We search for the share of Ge replaced by Ga that brings the density of states near the Fermi level of Ni3Ge (Cu3Au type) to 0.976 states/eV per atom. The tolerance is 0.020 states/eV per atom. All runs use PBEsol in VASP 6.6.1. The settings available for runs are 0, 33.3, 66.7 and 100 %, and no others.

The first run, at 100 %, gives 1.026 states/eV per atom. The first run sat at the edge of the available settings. Its value came out too high. All remaining candidates lie on one side, and 66.7 % is next. It yields 0.970 states/eV per atom. This is close enough to the target of 0.976 states/eV per atom. The search is complete.